We want to know at which biaxial strain in the (0001) plane the density of LuRu3B2 (P6/mmm) comes to 11.13 g/cm³, allowing 0.04 g/cm³ either way. PBEsol calculations in GPAW 26.7.0 will tell us. Keep in mind that runs exist for -3, -1.5, 0, +1.5 and +3 % only.

Starting at 0 %, we obtain 10.92 g/cm³.

We move to -3 %, since the value so far is too low and stretching a crystal usually lowers its density. This run gives 11.35 g/cm³.

A straight line through the last two runs reaches the target at about -1.5 %. The nearest available setting is -1.5 %, which gives 11.13 g/cm³.

This lies within the tolerance of the target, so no further runs are needed.